Task: among 9 crystals of space group P-4m2, find one with a minimum direct gap of 2.63 eV, within 0.09 eV. Each candidate is calculated in turn with PBE in GPAW. Before these calculations, the structures were relaxed with PBEsol.

Known values of the mean atomic mass for all candidates:

```
candidate     mean atomic mass (u)
ZrHf2TiO8                       52
ScAlAs2                         55
Zr3HfO8                         48
Al4Sb3P                         63
CdZnS2                          60
AlInAs2                         73
Rb2Ge2Br3Cl3                    66
ScAlN2                          25
ScAlP2                          33
```

The rule for crystals of space group P-4m2 is simple. A higher mean atomic mass mostly comes with a smaller minimum direct gap. So mean atomic mass guides the search. First candidate: Zr3HfO8. Result: 4.16 eV. Above the target. The next candidate, Rb2Ge2Br3Cl3, has a higher mean atomic mass of 66 u. It gives 0.42 eV. From the last two results, a straight line points to a mean atomic mass near 55 u. ScAlAs2 is nearest among the rest, at 55 u. It gives 1.29 eV. This is too low, so we need a lower mean atomic mass. ZrHf2TiO8 has 52 u. Its result is 2.37 eV. Step back over the results. The rule and the values so far bound the mean atomic mass from 48 u to 52 u. No untried candidate fits inside these bounds. Best value reached: 2.37 eV, for ZrHf2TiO8. Runs made in total: four runs.